Which of 8 crystals of space group P3m1 that contain oxygen has a minimum direct gap of 4.365 eV, within 0.080 eV? The minimum direct gap is calculated with WC in Quantum ESPRESSO, one candidate at a time. Structures used here were relaxed beforehand with PBE.

Already known for every candidate is its mean atomic mass, given here.

| candidate | mean atomic mass (u) |
|---|---|
| LaYO3 | 55 |
| LaLuY2O6 | 59 |
| La2LuYO6 | 64 |
| MgZnO2 | 30 |
| LaScO3 | 46 |
| La2YScO6 | 51 |
| LaAlO3 | 43 |
| LaLuO3 | 72 |

Among crystals of space group P3m1 that contain oxygen, earlier results show that a higher mean atomic mass mostly goes with a larger minimum direct gap, and the choice follows this.

First up: LaAlO3, with a minimum direct gap of 2.414 eV. With the value too low, LaLuO3 is tried next for its higher mean atomic mass of 72 u. Result: 4.330 eV. With a result matching 4.365 eV, this crystal is the one looked for. It took two runs.